## Locating a target formation energy among crystals that contain silver

Which of 14 crystals that contain silver has a formation energy of 0.21 eV/atom, within 0.05 eV/atom, was determined by calculating the formation energy of the candidates one by one with PBEsol in VASP. For each candidate, the mean atomic mass is already known and is given in the table below.

```
candidate             mean atomic mass (u)
AgSbAsI (Pmc2_1)                    107.86
Zn2GaAgS4 (Aem2)                     54.57
Zn2AlAg2As (P4mm)                    74.73
NiAgPI (R3m)                         81.11
La2Ag17 (R-3m)                      111.14
Mg2InAgSe4 (I-42m)                   73.40
Ag3PTe4 (I-42m)                     108.12
AgPt (CsCl type)                    151.48
Zn2GaAgS4 (Pmn2_1)                   54.57
Ba2LaAg5S6 (C2/m)                    81.81
K2Ag4S3 (C2/m)                       67.32
KAg2AsO4 (I-42m)                     49.22
In3Ag2Au3Pd4 (P-3m1)                131.40
Ca2Ag3AuSi2S8 (P2)                   57.09
```

The choice of the next candidate was based on earlier results for crystals that contain silver, according to which a higher mean atomic mass is mostly accompanied by a higher formation energy. The calculation for Ag3PTe4, chosen as the first candidate, yielded 0.07 eV/atom. The result lay below the target. Accordingly, a candidate with a higher mean atomic mass was selected, namely La2Ag17 (111.14 u), which gave -0.09 eV/atom. With La2Ag17, the result departed from the target despite the rule of thumb, so the mean atomic mass is evidently not decisive on its own. The search was then continued. As the value was too low, In3Ag2Au3Pd4 was taken next because of its higher mean atomic mass of 131.40 u. A value of -0.31 eV/atom was obtained. Contrary to expectation, the value obtained for In3Ag2Au3Pd4 lies further from the target, showing that the mean atomic mass alone does not govern the outcome. The search was continued. A crystal with a higher mean atomic mass was required, since the result was too low. For AgPt, with 151.48 u, the calculation yielded 0.19 eV/atom. With this value, the crystal sought was found, and no further candidates were examined.